Which of the 13 crystals that contain gallium has a minimum direct gap within 0.1 eV of 1.6 eV? I calculated the candidates in turn with PBE+D3(BJ), using SIESTA 5.4.2. Structural relaxation was carried out separately, with PBE, prior to these calculations.

The mean atomic mass of each candidate is already known and is listed below.

| candidate | mean atomic mass (u) |
|---|---|
| Al3Ga3AsP5 (P1) | 43.33 |
| Ca4LiGaAs4 (Cm) | 53.67 |
| AlGaIn2O6 (R3) | 42.23 |
| Al3Ga2As5 (I-4m2) | 59.50 |
| Ga7As6P (R3m) | 69.18 |
| Al3GaAs3P (R3m) | 50.80 |
| AlGaCu2O4 (P-3m1) | 35.97 |
| Al2Ga3Sb5 (I-4m2) | 87.19 |
| Ga4GeS8 (C2/m) | 46.77 |
| Al2GaN3 (Cm) | 27.62 |
| Al2GaAsP2 (Imm2) | 43.43 |
| Al2Ga3As4P (R3m) | 59.38 |
| Ga2O3 (R-3c) | 37.49 |

Earlier results for crystals that contain gallium show that those with a higher mean atomic mass mostly have a smaller minimum direct gap, and this is used to guide the choice of candidates.

The calculation for AlGaIn2O6, the first candidate, gives 1.9 eV.

The value is too high. Moving to a higher mean atomic mass, the next candidate was Al3GaAs3P, with 50.80 u, and it gave 1.2 eV.

A linear estimate from the last two results points to a mean atomic mass near 45.90 u. The closest remaining candidate is Ga4GeS8, at 46.77 u, which gives 0.8 eV.

For Ga4GeS8, the outcome departed from the target instead of approaching it, indicating that the mean atomic mass is only a rough guide. Since the result is below the target, I chose a crystal with a lower mean atomic mass, namely Al3Ga3AsP5 (43.33 u), which gave 1.7 eV.

This crystal is therefore the one that was sought.